At which pressure does the transverse speed of sound of ZnCO3 (R-3c) come to 3.66 km/s, within 0.01 km/s? Runs with PBEsol in Quantum ESPRESSO were made to find out. Only the settings 0, 2.5, 5 and 10 GPa were available for the runs.

The first run, at 0 GPa, gave 3.50 km/s. With the first run already at the end of the available settings and its result too low, only one side was left to search. The run at 5 GPa followed and gave 3.66 km/s. That met the target of 3.66 km/s within the tolerance, so the search stopped.